Using PBEsol in VASP 6.6.1, we search for the strain along [0001] under uniaxial stress at which the band gap of Sc3InN4 (R-3m) equals 0.576 eV within 0.005 eV. Only the settings 0, +0.8, +1.6 and +2.4 % are available for runs.

At +1.6 %, the first run gives 0.509 eV. The value is too low, but a single run cannot tell which way to move. At 0 % we get 0.576 eV. The result meets the target of 0.576 eV within tolerance, and the search is complete.